Among 9 crystals of space group Pm that contain germanium, we look for one with a Debye temperature within 10.00 K of 235.03 K. Calculations with PET-OMat-S in UPET 0.3.1 are run for one candidate at a time.

Below, each candidate is listed with its mean atomic mass, which is known beforehand.

| candidate | mean atomic mass (u) |
|---|---|
| Ti4Nb4Si5Ge3 | 57.59 |
| Nb3Ni3Si2GeSn | 70.23 |
| Si3GeSn2N8 | 36.17 |
| Ni3Pd2PtSiGe2 | 84.15 |
| Si2Ge5C5 | 39.95 |
| Hf2SiGeO8 | 48.81 |
| Ir4Si3Ge | 115.72 |
| Si7Ge | 33.65 |
| Pd3Pt3SiGe2 | 119.76 |

In crystals of space group Pm that contain germanium, as earlier results show, the Debye temperature is mostly lower where the mean atomic mass is higher. This points to which candidate to take.

1. For the first candidate, Ti4Nb4Si5Ge3, the calculation gives 395.24 K.
2. Too high. A higher mean atomic mass should help, so the next candidate is Ir4Si3Ge, with a mean atomic mass of 115.72 u. It gives 336.46 K.
3. Since the value is too high, we choose Pd3Pt3SiGe2, whose mean atomic mass is higher, at 119.76 u. Its result is 233.97 K.

This is the crystal we were looking for, so the search ends here.